For Ga2AsP (P-4m2), the biaxial strain in the (001) plane required to bring the band gap to 1.34 eV, within 0.02 eV, was established by a series of r2SCAN calculations with GPAW. No runs are possible at settings other than 0, +0.75, +1.5 and +2.25 %.

A value of 1.21 eV resulted from the initial run at +2.25 %. The first run was performed at an end of the range of settings and fell short of the target. The remaining candidates therefore lay on one side only, and the calculation was repeated with +1.5 %, giving 1.33 eV. The deviation from the target of 1.34 eV is smaller than the tolerance, and the search was stopped at this point.